Calculations with r2SCAN in VASP 6.6.1 were used to determine at which biaxial strain in the (11-20) plane the mean nearest-neighbour distance of Mg2In2O5 (P6_3/mmc) came to 2.023 Å, within 0.001 Å. Runs were possible at -2, -1, 0, +1 and +2 % and at no intermediate or further settings.

The search began at 0 %, which gave 2.018 Å. At this stage the result was too low. It is known that stretching a crystal usually moves its atoms apart, so the search moved to +1 %. There the value was 2.023 Å. This was within the tolerance, and the search ended there.